We look among 14 crystals of two elements for one with a minimum direct gap of 4.648 eV, within 0.200 eV. The minimum direct gap is calculated with HSE03 in VASP, one candidate after another. Before these calculations, the structures were relaxed with a different method, LDA.

The mean atomic mass of each candidate is already known and is listed in the table below.

| candidate | structure | mean atomic mass (u) |
|---|---|---|
| MgS | wurtzite | 28.18 |
| TiO2 | C2/m | 26.62 |
| HgS | wurtzite | 116.33 |
| Li2O | Pn-3m | 9.96 |
| Cu2O | Pn-3m | 47.70 |
| TiO2 | I4_1/amd | 26.62 |
| GeO2 | I4_1/amd | 34.88 |
| SnO2 | I4_1/amd | 50.24 |
| ZrO2 | I4_1/amd | 41.07 |
| La2S3 | Pnma | 74.80 |
| PbSe | rock salt | 143.09 |
| CdS | wurtzite | 72.23 |
| SiC | R-3m | 20.05 |
| HfO2 | I4_1/amd | 70.16 |

We know from earlier results that, within crystals of two elements, a higher mean atomic mass usually comes with a smaller minimum direct gap, and we let this guide the choice.

1. We begin with La2S3, whose minimum direct gap comes out at 1.388 eV.
2. To raise the value, the next candidate is Li2O, with a lower mean atomic mass, namely 9.96 u. Its result is 4.679 eV.

This value lies within the tolerance of the target, so this crystal is the one we were looking for.